# Comparing crystals that contain oxygen against a target shear modulus

This brief searches 14 crystals that contain oxygen for one whose shear modulus is 38.5 GPa, to within 3.0 GPa. Each candidate is calculated in turn with SevenNet-0, using SevenNet 0.13.0. Below, the formation energy of each candidate is given as found in earlier calculations.

| candidate | structure | formation energy (eV/atom) |
|---|---|---|
| Cd2SeSO8 | Pm | −1.136 |
| ZrHf3O8 | P2/m | −3.510 |
| MgZn2CdO4 | P-42m | −1.632 |
| Ba2ScBiO6 | P4/mmm | −2.416 |
| ZnPdO2 | Pmna | −0.863 |
| Sr2LiRuO6 | I4/m | −1.915 |
| Na8HfO6 | R-3 | −1.749 |
| LuGa3O6 | Cm | −2.321 |
| SnPbB2O6 | R-3 | −2.027 |
| ZrHfNb2O8 | C222 | −2.917 |
| K2Si2Sn2O7 | P-3m1 | −2.252 |
| GaCuO2 | P3m1 | −1.077 |
| Na2NbSbO6 | Fm-3m | −2.001 |
| YGaO3 | R3c | −2.695 |

Earlier results indicate that, for crystals that contain oxygen, the shear modulus is mostly lower where the formation energy is higher. The choice of candidates follows this pattern.

The first candidate is Ba2ScBiO6, and its shear modulus comes out as 67.8 GPa. Since the value is too high, we turn to MgZn2CdO4, with a higher formation energy of −1.632 eV/atom. The result is 33.9 GPa. Next comes Na8HfO6, whose formation energy of −1.749 eV/atom is closest to the linear estimate of −1.738 eV/atom. Its result is 27.3 GPa. Against expectation, Na8HfO6 gives a value further from the target, so the formation energy is only part of the picture. The search continues. Since the value is too low, we turn to SnPbB2O6, with a lower formation energy of −2.027 eV/atom. The result is 40.3 GPa. This crystal meets the target within the tolerance, which ends the search after four runs.